### Target volume per atom of KCl (rock salt) by varying the isotropic strain

At which isotropic strain does the volume per atom of KCl (rock salt) reach 31.86 Å³, within 0.20 Å³? Calculations with PBEsol in the unnamed code answer this. The possible settings are -3, -2.5, -2, -1.5, -0.5, 0, +0.5, +1.5, +2, +2.5 and +3 %, and no others.

First result: 32.75 Å³, at +2.5 %. −0.5 % is run next, because the value is too high and a stretched lattice has more volume per atom. It gives 29.96 Å³. A linear estimate from the last two runs puts the target at about +1.54 %, so we run the closest setting, +1.5 %, and get 31.80 Å³. The result is within tolerance, which ends the search after three runs.